### Choice of a crystal among crystals that contain cadmium by formation energy

Of 10 crystals that contain cadmium, one is sought whose formation energy comes to −0.452 eV/atom, within 0.020 eV/atom. Each candidate is calculated in turn with PBE in VASP. For each candidate, the mean atomic mass is already available:

| candidate | structure | mean atomic mass (u) |
|---|---|---|
| CdSeO4 | Pmn2_1 | 42.56 |
| Mg3Zn2CdTe6 | Pm | 90.14 |
| ZnCdCu2O4 | P4/mmm | 46.11 |
| Cd3PbSe4 | R3m | 107.54 |
| Cd2CoNiSb8 | P-1 | 109.71 |
| MgZnCd2Se4 | Pc | 78.80 |
| Tb2CdNi2 | P4/mbm | 109.53 |
| CdTe | zinc blende | 120.00 |
| Cd3Pb3Te3SeS2 | Cm | 123.73 |
| ZnCd2TeSe2 | Imm2 | 95.96 |

For crystals that contain cadmium, earlier results link a higher mean atomic mass to a higher formation energy in most cases. The choice of the next candidate follows this trend. The search starts with Cd3PbSe4, which gives −0.548 eV/atom. Too low, so the search moves to a higher mean atomic mass. The choice is Cd3Pb3Te3SeS2, with 123.73 u, which gives −0.400 eV/atom. Drawing a straight line through the last two results gives a mean atomic mass of about 118.04 u. CdTe, with 120.00 u, lies nearest and yields −0.458 eV/atom. The result lies within the tolerance, so this crystal is the one sought. The search took three runs.